Target: a mean nearest-neighbour distance of 2.6941 Å for InSe (R3m), to within 0.0010 Å, by varying the strain along [1-100] under uniaxial stress. Calculations were done with rVV10 in the unnamed plane-wave code. We can carry out calculations at -3, -2, -1 and 0 %, and at no other settings.

At 0 % the result is 2.7009 Å. The value so far is too high. Since stretching a crystal usually moves its atoms apart, the next run uses -2 %, which gives 2.6875 Å. Linearly, the target should lie near -1.0 %. The closest setting available is -1 %, and it gives 2.6940 Å. That meets the tolerance, and the search finishes after three runs.